For LuYSi2O7 (C2), the task is to find the strain along [001] under uniaxial stress at which the volume per atom equals 12.69 Å³ to within 0.01 Å³. The runs below are TPSS calculations done in VASP. Calculations are available at -1.6, -0.8, 0, +0.8 and +1.6 % and at no other settings.

As a starting point, we take 0 %. The result is 12.75 Å³.

At this point the value is too high. It is known that stretching a crystal usually gives it more volume, so the search moves to -1.6 %. The result there is 12.69 Å³. With this result close enough to 12.69 Å³, the search ends after two runs.